Selecting, from crystals that contain iron, a crystal of given volume per atom

The aim is to identify which of 10 crystals that contain iron has a volume per atom of 14.530 Å³, to within 0.300 Å³. The volume per atom is calculated with MACE-MPA-0 in MACE, one candidate at a time. The following table lists the known mean atomic mass of each candidate.

| candidate | structure | mean atomic mass (u) |
|---|---|---|
| AlInFe2Co4 | R-3m | 61.15 |
| YHfFe2Co2 | Imm2 | 82.83 |
| Ta4FeTe4Se4 | F-43m | 123.53 |
| Fe4Ni | R-3m | 56.41 |
| Fe4CoNi | Amm2 | 56.83 |
| MnGa4FeO8 | F-43m | 36.98 |
| Fe5CoTe6 | P-3m1 | 91.98 |
| Zn13Fe | C2/m | 64.70 |
| GaFe2Pt | F-43m | 94.12 |
| TaFeO4 | I-4m2 | 50.13 |

Among crystals that contain iron, a higher mean atomic mass has generally been found to accompany a larger volume per atom in earlier results. The selection of candidates is guided accordingly.

The search begins with Fe4Ni, for which the calculation gives 11.782 Å³. This value is too low, so a crystal with a higher mean atomic mass is considered next: Zn13Fe, whose mean atomic mass is 64.70 u. It gives 14.515 Å³. As this value is within the tolerance of the target, the search is concluded, and this crystal is the one sought.